Here the target is a volume per atom of 10.12 Å³ for MnWMoB2 (Cmmm), within 0.01 Å³, and the quantity we vary is the biaxial strain in the (001) plane. Calculations are done with PBEsol in VASP 6.6.1. Keep in mind that calculations are available only at -2.25, -1.5, -0.75 and 0 %, so the answer has to be one of these settings.

Starting at -0.75 %, we find 10.29 Å³.
So far the result is too high. Recall that stretching a crystal usually gives it more volume. Following that, we try -2.25 % next and obtain 10.12 Å³.
The target is met within the tolerance, and the search is complete.